# Selection of a candidate from crystals of space group Cm on the basis of effective electron mass

Which of 13 crystals of space group Cm has an effective electron mass of 0.602 mₑ within 0.020 mₑ? To answer this, candidates were calculated one after another using GLLB-SC as implemented in GPAW. The atomic positions and cell parameters used were those obtained from a previous r2SCAN+D3(BJ) relaxation.

Each candidate's minimum direct gap is already known from earlier calculations, and the values are tabulated as follows.

```
candidate    minimum direct gap (eV)
Ga3In3Se4S2                     1.56
Ga3InSe4                        1.43
BiSb3Se6                        0.45
Ga6TeSe5                        1.56
ZrSn2Se3S3                      1.44
Ga4Se3S                         2.01
W3MoTeS7                        1.92
Ga2TeSe                         1.82
WMoSe2S2                        1.72
Bi3SbTe5S                       0.70
HfSn2SeS5                       1.99
W2TeSe2S                        1.63
WMoTe2S2                        1.56
```

Earlier results for crystals of space group Cm show that those with a larger minimum direct gap mostly have a larger effective electron mass, and this trend was used to guide the choice of candidates. The first candidate is HfSn2SeS5, for which the effective electron mass comes out at 0.710 mₑ. As the result exceeds the target, we turned to Ga2TeSe, whose minimum direct gap is smaller (1.82 eV). The calculated value is 0.218 mₑ. Joining the last two points by a straight line suggests a minimum direct gap of roughly 1.95 eV. We therefore calculated W3MoTeS7 (1.92 eV), the closest of those left, obtaining 0.596 mₑ. This crystal meets the requirement, and no further candidates were examined.